We want to find the strain along [0001] under uniaxial stress at which Ge3Sn (P3m1) has a density of 5.47 g/cm³, give or take 0.01 g/cm³. To find it, we run PET-OMAD-S calculations in UPET. The available settings are limited to -2.4, -1.2, 0, +1.2 and +2.4 %.

The first run, at 0 %, gives 5.44 g/cm³. Our current value is too low, and stretching a crystal usually lowers its density. The search therefore moves to −1.2 %, which gives 5.48 g/cm³. The result is close enough to the target, so we are done after two runs.